Here the task is to pick, out of 11 crystals of four elements, one whose density is 16.080 g/cm³, within 0.200 g/cm³. Each candidate is run separately with EAM in LAMMPS.

Each candidate's mean atomic mass is already available and listed here.

```json
[
  {"candidate": "Fe4CoNi2Pd", "structure": "Amm2", "mean atomic mass (u)": 63},
  {"candidate": "AlNiCuAu", "structure": "F-43m", "mean atomic mass (u)": 87},
  {"candidate": "FeCoNiPt", "structure": "P2/m", "mean atomic mass (u)": 92},
  {"candidate": "Fe5Co4Ni3Pt2", "structure": "P4mm", "mean atomic mass (u)": 77},
  {"candidate": "Ti2TaCo8W", "structure": "P3m1", "mean atomic mass (u)": 78},
  {"candidate": "FeCo3Ni3Pd5", "structure": "P31m", "mean atomic mass (u)": 78},
  {"candidate": "FeNiPdPt", "structure": "Pmmm", "mean atomic mass (u)": 104},
  {"candidate": "Co2Ni8PdPt", "structure": "Pm", "mean atomic mass (u)": 74},
  {"candidate": "Fe2CoNi4Pd", "structure": "P4/mmm", "mean atomic mass (u)": 64},
  {"candidate": "Fe2Ni2AuPt3", "structure": "Pmm2", "mean atomic mass (u)": 126},
  {"candidate": "Al4CoNi2Pt", "structure": "I4/mmm", "mean atomic mass (u)": 60}
]
```

Earlier results for crystals of four elements show that those with a higher mean atomic mass mostly have a higher density, which helps guide the choice.

First up is FeNiPdPt, which gives 13.419 g/cm³. Since the result is below the target, I picked Fe2Ni2AuPt3, with a higher mean atomic mass of 126 u, and got 16.094 g/cm³. It falls within the tolerance, so the crystal has been found.